I looked for a crystal among 13 crystals of space group I-4 that contain oxygen with an elastic constant C12 of 71 GPa, give or take 7 GPa. Each candidate was calculated in turn with MACE-MPA-0 in MACE 0.3.16. I collected the mean nearest-neighbour distance of the candidates from earlier calculations in this table:

<table>
<tr><th>candidate</th><th>mean nearest-neighbour distance (Å)</th></tr>
<tr><td>ZrNbSi2O8</td><td>1.7514</td></tr>
<tr><td>BeSO4</td><td>1.5068</td></tr>
<tr><td>Zr2HfSiO8</td><td>1.8961</td></tr>
<tr><td>MgCu4O5</td><td>1.9649</td></tr>
<tr><td>BeSeO4</td><td>1.6427</td></tr>
<tr><td>ScTaGe2O8</td><td>1.8469</td></tr>
<tr><td>AgSnBO4</td><td>1.6881</td></tr>
<tr><td>Al4As3PO16</td><td>1.6799</td></tr>
<tr><td>Al2AsPO8</td><td>1.6435</td></tr>
<tr><td>Zr2HfNbO8</td><td>2.0256</td></tr>
<tr><td>Cd4SiSnO8</td><td>1.9347</td></tr>
<tr><td>Mg4SiSnO8</td><td>1.8568</td></tr>
<tr><td>Zn4SiSnO8</td><td>1.8587</td></tr>
</table>

In earlier results for crystals of space group I-4 that contain oxygen, the elastic constant C12 is mostly higher when the mean nearest-neighbour distance is larger. This trend guides the choice.

For Zr2HfSiO8, the first one I calculated, the elastic constant C12 is 224 GPa. Above the target, so I went to a smaller mean nearest-neighbour distance. BeSeO4 (1.6427 Å) gives -12 GPa. Linear estimate: mean nearest-neighbour distance of about 1.7318 Å. Nearest candidate left: ZrNbSi2O8 (1.7514 Å), result 162 GPa. A straight line through the last two results puts the target at a mean nearest-neighbour distance of about 1.6946 Å. The nearest candidate left is AgSnBO4 (1.6881 Å), and it gives 72 GPa. This crystal fits the target within the tolerance, and I stopped the search after four runs.